At what share of Pt replaced by Pd does TiPtGe (half-Heusler) reach a density of 9.71 g/cm³, within 0.10 g/cm³? I addressed this with a series of rev-vdW-DF2 calculations in CP2K 2026.2. Calculations can be carried out only at the following settings: 0, 25, 50, 75 and 100 %.

My first run used 50 % and gave a value of 8.47 g/cm³.
With the result below the target and no direction yet known, I tried 75 % next, which gave 7.81 g/cm³.
A straight line through the last two runs reaches the target at about 3 %. The nearest available setting is 0 %, which gave 9.78 g/cm³.
This is close enough to 9.71 g/cm³ to fall within the tolerance, so no further runs were needed.

All runs described above are collected below in the order in which they were made.

```
share replaced (%)  density (g/cm³)
50                             8.47
75                             7.81
0                              9.78
```